## Selecting from crystals that contain scandium by volume per atom

Calculations with r2SCAN in the unnamed code, done for one candidate at a time, are used to find which of 11 crystals that contain scandium has a volume per atom of 16.16 Å³, within 0.80 Å³. Known values of mean atomic mass for all candidates:

\begin{tabular}{lr}
\hline
candidate & mean atomic mass (u) \\
\hline
ScBi2 (cubic Laves) & 154.31 \\
ScSi2 (P6/mmm) & 33.71 \\
ScCrC2 (P6\_3/mmc) & 30.24 \\
ScPt3Sb (Pm-3m) & 150.39 \\
ScTl (rock salt) & 124.67 \\
NaScTl2F6 (Fm-3m) & 59.07 \\
Cs3Sc2Br9 (P6\_3/mmc) & 86.27 \\
ScAl3N4 (P1) & 22.74 \\
Ba2ScCuO4 (P4/mmm) & 55.89 \\
ScB (zinc blende) & 27.88 \\
Sc2Al (I4/mmm) & 38.96 \\
\hline
\end{tabular}

Guiding the choice is a trend seen in earlier results for crystals that contain scandium: a higher mean atomic mass mostly goes with a larger volume per atom.

1. Starting with Ba2ScCuO4, the calculation gives 16.98 Å³.
2. With the value above the target, Sc2Al is tried next for its lower mean atomic mass of 38.96 u. The result is 21.24 Å³.
3. The result for Sc2Al moved away from the target, against the rule of thumb, so the mean atomic mass is not all that counts. The search continues. The next candidate, ScAl3N4, has a lower mean atomic mass (22.74 u), as the last result was too high. It gives 11.23 Å³.
4. Linear estimate from the last two results: a mean atomic mass of about 30.73 u. Nearest among those left is ScCrC2 with 30.24 u. Its result is 10.23 Å³.
5. Against the rule of thumb, ScCrC2 moved the result away from the target. Clearly the mean atomic mass is not the only factor, and the search goes on. The next candidate, ScSi2, has a higher mean atomic mass (33.71 u), as the last result was too low. It gives 16.82 Å³.

The target of 16.16 Å³ is met within the tolerance by this crystal, and no further candidates are needed.